The question: at which thickness of a film with (001) faces does the minimum direct gap of TiO2 (I4_1/amd) reach 2.123 eV, within 0.020 eV? Calculations with PBEsol in GPAW answer it. The crystal structures were relaxed beforehand with PBE. Runs are available only at 4.9, 7.3, 9.7 and 12.1 Å.

The search starts at 12.1 Å, which gives 1.777 eV. The first run used an extreme setting. Its value is too low. Only settings on one side remain. The next run uses 7.3 Å. It gives 1.876 eV. Right direction, not yet far enough. The run at 4.9 Å yields 2.121 eV. The result is close enough to 2.123 eV. The search is complete after three runs.